At what pressure does SrHfAl2O6 (R32) reach a lattice parameter a of 5.3240 Å, to within 0.0020 Å? I run RPBE calculations in VASP 6.6.1 to answer that. Keep in mind that the setup allows 0, 1.5, 3 and 4.5 GPa and nothing else.

The first result, at 3 GPa, is 5.3119 Å.

At this point the result is too low, and pressure usually shortens the lattice parameters. That points to 1.5 GPa, and the run there gives 5.3253 Å.

That settles it: 1.5 GPa gives 5.3253 Å, within range of 5.3240 Å.

By interpolation between the runs, the value would be exactly 5.3240 Å at about 1.65 GPa.